At which strain along [111] under uniaxial stress does the transverse strain of Co3InN (Pm-3m) come to -0.402 %? We accept results within 0.060 %. The calculations use PBE in SIESTA 5.4.2. Only the following settings are possible for the runs: -2, -1, +1 and +2 %.

At -2 %, the first run gives 0.703 %. The result was too high, so the setting had to change. From physics, a crystal that is stretched in one direction usually shrinks across it. This points to -1 %, which gave 0.371 %. Fitting a straight line to the last two runs, we expect the target at about +1.3 %. We run at +1 %, as close as we can get. The result is -0.291 %. We moved in the right direction but did not reach the target. So we continue to +2 %. The result is -0.579 %. The search ends without a match. The target is -0.402 %. The results for +1 % and +2 % lie on either side of it, but neither is close enough. The best is +1 %, which gave -0.291 %. Linear interpolation puts the target at about +1.4 %.